The question is at which biaxial strain in the (001) plane the minimum direct gap of LiZnAs (half-Heusler) reaches 0.86 eV, within 0.01 eV. We answer it with TPSS calculations in VASP 6.6.1. For this question, the choice is limited to -3, -2, -1 and 0 %, since those are the only settings at which runs are possible.

A first calculation at 0 % returns 0.76 eV. Starting from an extreme setting, the first result was too low. Settings on that side are exhausted by definition, so we move inward to -1 %. The result there is 0.80 eV. Since the last step moved toward the target without reaching it, we go further, to -2 %, and obtain 0.84 eV. The direction was right, but the step was too short. The next run, further on at -3 %, gives 0.86 eV. That meets the target within the tolerance, which ends the search after four runs.